The aim was to find the biaxial strain in the (001) plane for which the volume per atom of ZrTiSi2Ge2 (F222) equals 16.187 Å³ to within 0.040 Å³. To this end, PBE calculations were run with VASP. For this search, computations are limited to the settings -1.5, -0.75, 0, +0.75 and +1.5 %.

A first calculation was made at 0 %, yielding 16.401 Å³.

A value that is too high has been obtained up to this point. Since stretching a crystal usually gives it more volume, the setting −0.75 % is selected next, and the result is 16.192 Å³. The tolerance is met, and the search is concluded with two runs in total.